PBE calculations in CP2K, done one candidate at a time, are used to find which of 8 films with (11-20) faces has an ionisation energy within 0.10 eV of 6.38 eV. The crystal structures used here had been relaxed beforehand with r2SCAN. The following table collects the band gap of the candidates, as obtained in earlier calculations.

| candidate | crystal structure | film | band gap (eV) |
|---|---|---|---|
| AlIn2SbAs2(11-20) | P3m1 | 8.6 Å | 0.99 |
| MgCdS2(11-20) | P3m1 | 12.2 Å | 2.30 |
| LuYO3(11-20) | P3m1 | 5.5 Å | 2.19 |
| Al2O3(11-20) | R3m | 6.0 Å | 4.11 |
| Ge2SnTe2Se(11-20) | P3m1 | 6.3 Å | 0.71 |
| CdPbSeS(11-20) | P3m1 | 8.1 Å | 1.45 |
| Rb2PtC2(11-20) | P-3m1 | 5.5 Å | 0.55 |
| SiGe(11-20) | P-6m2 | 5.9 Å, H-capped | 1.98 |

We can use a trend from earlier results for films with (11-20) faces: those with a larger band gap mostly show a higher ionisation energy.

The first candidate is SiGe(11-20), and its ionisation energy comes out as 5.13 eV. Since the result is below the target, the next candidate should have a larger band gap. We choose MgCdS2(11-20) (2.30 eV), which gives 6.31 eV. This crystal therefore meets the target of 6.38 eV, and the search is complete.